Which of these 13 crystals of space group Pm-3m comes to a volume per atom of 17.846 Å³ within 0.700 Å³? Candidates are taken one at a time, with PBE calculations in the unnamed plane-wave code. Each candidate's mean atomic mass is already on hand and is given in the table below.

<table>
<tr><th>candidate</th><th>mean atomic mass (u)</th></tr>
<tr><td>SnPb3Se4</td><td>132</td></tr>
<tr><td>Cd2Te3</td><td>122</td></tr>
<tr><td>AlN</td><td>20</td></tr>
<tr><td>W3Ge2</td><td>139</td></tr>
<tr><td>Na3OF</td><td>21</td></tr>
<tr><td>B3P</td><td>16</td></tr>
<tr><td>Sn3Se2</td><td>103</td></tr>
<tr><td>Ti3Al2</td><td>40</td></tr>
<tr><td>Ba2C3</td><td>62</td></tr>
<tr><td>Ge4N</td><td>61</td></tr>
<tr><td>Br</td><td>80</td></tr>
<tr><td>Cs3LiCd</td><td>104</td></tr>
<tr><td>Ag3WS4</td><td>79</td></tr>
</table>

As a guide: in earlier results for crystals of space group Pm-3m, a higher mean atomic mass usually came with a larger volume per atom. The calculation for Ba2C3, the first candidate, gives 21.921 Å³. Above target, hence a candidate with a lower mean atomic mass: Ge4N, with 61 u, giving 17.356 Å³. This crystal meets the target of 17.846 Å³, so no further candidates need checking.